## Screening crystals of space group Cm that contain sulfur for a target band gap

Which of 11 crystals of space group Cm that contain sulfur has a band gap of 0.42 eV, within 0.10 eV? The band gap is calculated with PBEsol in VASP, one candidate at a time. The geometries used here had been relaxed with PBE.

For every candidate, the mean atomic mass is known in advance, as listed here.

| candidate | mean atomic mass (u) |
|---|---|
| GeSnTeS | 88 |
| ZnFeSeS | 58 |
| Cd6Te3Se2S | 104 |
| BaPbSO5 | 57 |
| ZnNiSeS | 59 |
| Ag2As2Te3S3 | 84 |
| Na4SiGeS4O2 | 29 |
| Ag2Sb2Te3S3 | 94 |
| Ag2Bi2Te3S3 | 111 |
| ZnHgS2 | 83 |
| Ba3PbS2O10 | 53 |

As a guide, earlier data on crystals of space group Cm that contain sulfur show that the band gap is mostly smaller for those whose mean atomic mass is higher. The first candidate is Ba3PbS2O10, with a calculated band gap of 3.39 eV. This is above the target, so the next candidate has a higher mean atomic mass: Cd6Te3Se2S, with a mean atomic mass of 104 u. It gives 0.19 eV. Drawing a straight line through the two latest results gives a mean atomic mass of roughly 100 u. Among the candidates left, Ag2Sb2Te3S3 (94 u) is closest and gives 0.00 eV. For Ag2Sb2Te3S3, the result departed from the target, in contrast to the expected trend. This shows that the mean atomic mass alone does not decide the result. The search continues. Since the value falls short of the target, a crystal with a lower mean atomic mass is chosen next. This is GeSnTeS, at 88 u, which gives 0.38 eV. This matches the target within the tolerance, so this crystal is the one sought.